The task is to find the strain along [001] under uniaxial stress at which LuF3 (ReO3 type) has a band gap of 6.589 eV, to within 0.005 eV. Calculations with AM05, run in Elk, are used for this. The crystal structures were relaxed beforehand with PBEsol. Only the settings -1.2, 0, +1.2 and +2.4 % can be computed.

At 0 %, the starting point, the result is 6.542 eV.

The value is below the target. Since a single point gives no direction, a second run follows at +1.2 %. It gives 6.569 eV.

From a linear estimate based on the last two runs, the target should be reached at roughly +2.1 %. The nearest available setting is +2.4 %, so the next run is made there. It gives 6.591 eV.

This meets the target of 6.589 eV within the tolerance. The search is complete.